Which of 12 films that contain rhodium has a maximum atomic spin moment of 0.543 μB within 0.100 μB is determined by PBE calculations in FLEUR MaX-R8.1, one candidate at a time. All structures had been relaxed with PBEsol before these calculations. Earlier calculations give the density of states near the Fermi level of each candidate, listed below.

| candidate | crystal structure | film | DOS within 0.2 eV of the Fermi level (states/eV per atom) |
|---|---|---|---|
| NiPtRh(0001) | – | 13 Å, Rh at the surface | 1.301 |
| CoRh2Ru(100) | – | 8 Å, Ru at the surface | 1.518 |
| AlCoRh2(100) | – | 8 Å, Al at the surface | 1.092 |
| Al2Fe3Rh5(110) | – | 10 Å, Al at the surface | 0.773 |
| Zr2Fe3Rh5(110) | – | 10 Å, Zr at the surface | 1.014 |
| MnRh(110) | CsCl type | 12.7 Å | 0.941 |
| V2RhIr(110) | – | 8 Å, Rh at the surface | 1.240 |
| CoRh(11-20) | R-3m | 7.8 Å | 1.486 |
| Fe2CoRh(110) | P4/mmm | 8.2 Å | 0.739 |
| Ni2Cu2Rh(001) | – | 12 Å, Rh at the surface | 1.192 |
| In2Fe3Rh5(110) | – | 10 Å, In at the surface | 0.702 |
| Co2Rh3(0001) | – | 11 Å, Co at the surface | 1.619 |

Among films that contain rhodium, a higher density of states near the Fermi level has mostly gone with a smaller maximum atomic spin moment in earlier results. The search uses this as a guide. First, V2RhIr(110) is calculated: 0.001 μB. Too low, so we move to a lower density of states near the Fermi level: AlCoRh2(100), with 1.092 states/eV per atom, gives 1.708 μB. A linear estimate from the last two results gives a density of states near the Fermi level of about 1.193 states/eV per atom. The closest remaining candidate, Ni2Cu2Rh(001) at 1.192 states/eV per atom, yields 0.533 μB. The result meets the target of 0.543 μB within tolerance, and the search ends with this crystal after three runs.